A target shear modulus among crystals of three elements

Target: a shear modulus of 115.35 GPa, with a tolerance of 4.00 GPa, from a pool of 10 crystals of three elements. We calculate candidates one by one with PET-OMAD-S+D3(BJ) in UPET. The table shows the mean nearest-neighbour distance of every candidate, taken from earlier calculations.

```
candidate  structure  mean nearest-neighbour distance (Å)
Si5PbC6         P3m1                                 1.90
GaInAs2         Pmm2                                 2.48
AlGa3P4        P-43m                                 2.34
Ga5As4P          R3m                                 2.39
ScInN2      I4_1/amd                                 2.21
HfSnCl8          P-1                                 2.37
AlIn4As5         R3m                                 2.55
Hf3Ge3N8         P-6                                 1.89
Al2AsP          P3m1                                 2.37
Hf3Ge3N8        R-3m                                 1.96
```

For crystals of three elements, earlier results point to a pattern: when the mean nearest-neighbour distance is larger, the shear modulus is mostly lower. We choose candidates with that in mind.

The first calculation, for Al2AsP, gives a shear modulus of 37.71 GPa. Too low. We move to a smaller mean nearest-neighbour distance and take Hf3Ge3N8 (R-3m), with 1.96 Å, which gives 125.45 GPa. Above the target, so a larger mean nearest-neighbour distance is next: ScInN2 with 2.21 Å. Result: 117.39 GPa. That is close enough to 115.35 GPa. This crystal is the answer, and the search took three runs.